Search over share of S replaced by O for a target lattice parameter b of CrSBr (single layer)

For CrSBr (single layer), the share of S replaced by O is varied until the lattice parameter b comes to 4.439 Å, within 0.020 Å. The calculations use PBEsol in VASP. Calculations are limited to 0, 25, 50, 75 and 100 %.

Run 1, at 0 %: 4.663 Å.
The value from the first run, taken at a range limit, exceeds the target. The search continues on the one open side with 50 %, which gives 4.404 Å.
Next is 25 %, between 0 % and 50 %, whose results enclose the target. It gives 4.494 Å.
25 % and 50 % are adjacent and their results straddle 4.439 Å. Neither is close enough. 50 % gives the smaller deviation, with 4.404 Å. On a straight line, 4.439 Å would be reached at about 40 %.